Question: which of the 11 crystals of four elements has a mean nearest-neighbour distance of 2.321 Å, within 0.030 Å? I calculate the mean nearest-neighbour distance with AM05 in VASP 6.6.1, one candidate at a time. The mean atomic mass of each candidate, known before the search:

```
candidate            mean atomic mass (u)
Ti2Mo2Si5Ge3 (Amm2)                  53.8
Ga3CuP2S2 (P-4m2)                    49.8
Sr2HfSnO6 (I4/m)                     56.8
Mg2Zn3CdO6 (P31m)                    37.8
TiGeSnC (P3m1)                       62.8
TiTaVSi6 (P2)                        49.8
ScAlGa2O6 (R3)                       30.7
MnAlNiSn (F-43m)                     64.8
SrNbSeO2 (P4/mmm)                    58.3
LaScAl2O6 (P4/mmm)                   33.4
LiZr2SbO6 (P4/mmm)                   40.7
```

For crystals of four elements, earlier results suggest that the mean nearest-neighbour distance is mostly larger where the mean atomic mass is higher. I pick candidates on that basis.

1. I begin with Mg2Zn3CdO6 and get 1.986 Å.
2. Too low. I switch to a higher mean atomic mass, choosing Ti2Mo2Si5Ge3 at 53.8 u: 2.621 Å.
3. That is above the target. I move to a lower mean atomic mass and take Ga3CuP2S2 (49.8 u), which gives 2.315 Å.

That is the one. I stop here.